Among 13 crystals that contain zinc, one with a band gap of 2.281 eV within 0.100 eV is the goal. We compute the band gap candidate by candidate with r2SCAN+rVV10 in the unnamed code. The crystal structures rest on a relaxation with PBE, carried out before the present calculations.

For every candidate, the mean atomic mass is available beforehand and appears in the table below.

\begin{tabular}{lrr}
\hline
candidate & structure & mean atomic mass (u) \\
\hline
ZnNiSn8 & C222 & 107.38 \\
MgZn2O3 & P-3m1 & 33.84 \\
Zn4CdHg3Se8 & R3m & 100.47 \\
Zn2Cr3AlS8 & R-3m & 40.73 \\
ZrHfZn2O6 & P4/mmm & 49.65 \\
MnZnO2 & P1 & 38.08 \\
Zn2Al3GaO8 & Cm & 29.24 \\
ZnAl2S4 & spinel & 35.37 \\
Zn4Cd3HgSe8 & R3m & 89.44 \\
MgZnO2 & P3m1 & 30.42 \\
TiZn2Ni2Au & P4mm & 82.16 \\
Zn2CrAl3S8 & R-3m & 37.16 \\
ZnPtF6 & R-3 & 46.81 \\
\hline
\end{tabular}

The search draws on a trend among crystals that contain zinc: in earlier results, those with a higher mean atomic mass mostly show a smaller band gap. First in line is Zn2Al3GaO8, with a calculated band gap of 2.711 eV. Since the value is too high, the search moves to Zn2Cr3AlS8, whose mean atomic mass is higher at 40.73 u. Its result is 1.226 eV. From the last two results, a linear estimate places the target at a mean atomic mass of about 32.57 u. We choose MgZn2O3, whose mean atomic mass of 33.84 u is nearest, and obtain 2.349 eV. This crystal is the one the search looks for, so the search ends.